## Finding a crystal with a given effective hole mass among crystals of space group P-4m2

This example searches among 14 crystals of space group P-4m2. The goal is an effective hole mass of 1.329 mₑ, within 0.050 mₑ. Each run calculates one candidate with PBEsol in VASP 6.6.1.

Each candidate's band gap is known from earlier calculations and is shown in the table.

```
candidate,band gap (eV)
Zn4Te3Se,1.06
MgHgS2,1.08
Cs2Sn2Br3Cl3,0.35
Al3CuP2S2,1.16
ZrTiCo2Sb2,0.99
Zr3GeO8,1.09
YNbO4,1.65
TaVCu6Se8,0.93
ZrTiCo2P2,1.15
Ba2Na2H3F3,3.29
ScAlAs2,0.80
Ga3InP4,1.29
Ga3CuP2Se2,0.45
Al3GaSb4,0.78
```

Among crystals of space group P-4m2, a larger band gap mostly goes with a larger effective hole mass. This is known from earlier results, and it guides our choice.

1. The first candidate is Ga3CuP2Se2. Its effective hole mass comes out as 0.192 mₑ.
2. This is too low. So we pick a crystal with a larger band gap: Ga3InP4, with 1.29 eV. It gives 0.191 mₑ.
3. For Ga3InP4 the value moved the wrong way. The rule of thumb fails here. The band gap alone does not decide the result. We continue. We are too low. A crystal with a larger band gap should help. Ba2Na2H3F3 has 3.29 eV and gives 2.019 mₑ.
4. The value exceeds the target. Next is YNbO4, with a smaller band gap, namely 1.65 eV. The calculation gives 1.362 mₑ.

So this is the crystal we wanted. The search took four runs.